We sought the pressure at which the lattice parameter b of CuAg5As2S8 (C2) reaches 10.490 Å, within 0.010 Å, using SevenNet-0 calculations in SevenNet 0.13.0. Runs can be carried out only at 0, 0.5, 1, 1.5 and 2 GPa, with no intermediate settings.

The first run, at 0 GPa, gives 10.748 Å. So far the value is too high. It is known that pressure usually shortens the lattice parameters, and the search therefore continues with 1 GPa, for which we obtain 10.618 Å. A straight line through the last two runs reaches the target at about 1.98 GPa. The nearest available setting is 2 GPa, which gives 10.485 Å. This agrees with the target of 10.490 Å within the tolerance, and the search therefore ends here.